Goal: the strain along [001] under uniaxial stress at which the density of RuSi (CsCl type) reaches 8.70 g/cm³, within 0.01 g/cm³. Calculations use PET-MAD-S 1.6 in UPET 0.3.1. Calculations can be done for -4.5, -3, -1.5 and 0 % and for no other settings.

At -1.5 %, the first calculation gives 8.74 g/cm³. The value so far is too high. It is known that stretching a crystal usually lowers its density. So the next setting is 0 %. It gives 8.67 g/cm³. The target of 8.70 g/cm³ is not met by any setting. It lies between the results for -1.5 % and 0 %. Both miss the tolerance. 0 % gives the closest value, 8.67 g/cm³. Interpolation suggests about -0.6 %.